Matching a required elastic constant C13 within a set of crystals of four elements

Among 10 crystals of four elements, one is sought whose elastic constant C13 equals 89.3 GPa within 3.0 GPa. The candidates are calculated one after the other with PET-MAD-S 1.6 in UPET 0.3.1.

The volume per atom of each candidate is known from earlier calculations and is listed below.

```
candidate	structure	volume per atom (Å³)
Ga2InB2As5	I-4m2	19.77
Ag2Au2PdSb	P-4m2	21.12
Al2In2BN5	R3m	11.52
AlGa5As2P4	P3m1	21.29
ScZn2Se3F	P-6m2	17.62
TiAlMoC	P-3m1	13.58
Cd4TeSeS2	P-4m2	28.48
GaInTeSe	P3m1	31.75
ScAlIn4N6	P3m1	14.51
GaIn2Sb2N	P3m1	25.85
```

Among crystals of four elements, the elastic constant C13 has in earlier results mostly fallen as the volume per atom rises, and the search is guided accordingly.

For ScZn2Se3F, the first candidate, the calculation gives 48.7 GPa. The result lies below the target. The next choice is therefore Al2In2BN5, whose volume per atom of 11.52 Å³ is smaller. Its result is 105.2 GPa. A straight line through the last two results puts the target at a volume per atom of about 13.24 Å³. Of the crystals left, TiAlMoC comes nearest, with 13.58 Å³. It gives 90.8 GPa. As this agrees with the target value of 89.3 GPa within the tolerance, this crystal is the one sought.